## Finding the right strain along [0001] under uniaxial stress for a chosen volume per atom in Co3Cu2 (P-3m1)

At which strain along [0001] under uniaxial stress does the volume per atom of Co3Cu2 (P-3m1) reach 11.463 Å³, to within 0.010 Å³? Calculations with MACE-MPA-0 in MACE 0.3.16 can answer that. Not every setting is open to calculation. Runs can be carried out at 0, +1.2, +2.4 and +3.6 % only.

At +1.2 %, the starting point, the result is 11.384 Å³. It is well established that stretching a crystal usually gives it more volume. Given that the current value is too low, +3.6 % is the natural next choice, and it yields 11.553 Å³. A straight line through the last two runs reaches the target at about +2.3 %. The nearest available setting is +2.4 %, which gives 11.466 Å³. That is within the tolerance, so the search ends after three runs.